For Mn (bcc), the aim is a volume per atom of 10.55 Å³, within 0.03 Å³. The pressure is varied, and each setting is calculated with MACE-MPA-0 in MACE 0.3.16. Calculations are available only at 0, 3, 6 and 9 GPa.

Starting at 9 GPa, the calculation returns 10.40 Å³. The value so far is too low. It is known that pressure lowers the volume per atom. The next run therefore uses 3 GPa, which gives 10.74 Å³. The last two runs define a straight line that meets the target at roughly 6.4 GPa. The setting 6 GPa lies closest to this. It gives 10.55 Å³. With this value the target is reached within the tolerance. The search is complete.